For Al3InO6 (R3), we search for the share of Al replaced by Ga that gives a volume per atom of 9.696 Å³, within 0.070 Å³, using PBEsol as implemented in VASP. We compute this quantity only at 0, 33.3, 66.7 and 100 %.

Starting at 100 %, we obtain a value of 10.431 Å³. The search starts at one end of the range, where the value turns out too high. The remaining settings all lie on one side, and the run with 33.3 % returns 9.824 Å³. This moves toward the target without reaching it. A further step to 0 % gives 9.478 Å³. Neither 0 % nor 33.3 % yields a result within the tolerance, although the target of 9.696 Å³ lies between them. We report 33.3 % as the closest, with 9.824 Å³, and a straight line through both results meets the target at about 21 %.